Suppose we need the minimum optical phonon frequency of TiAl (WC type) to be 235.4 cm⁻¹, to within 0.4 cm⁻¹. At which biaxial strain in the (0001) plane does that happen? Calculations with MEAM in LAMMPS can tell us. You cannot pick any value you like here. Runs are possible at 0, +1, +2 and +3 %, and at no other settings.

As a first run, we take 0 %. This gives 232.1 cm⁻¹.

The first run already used a setting at the end of the range, and its value came out too low. That leaves only the settings on one side of it, so the next run uses +1 %. It gives 235.3 cm⁻¹. This result is close enough to the target of 235.4 cm⁻¹, and the search stops here after two runs.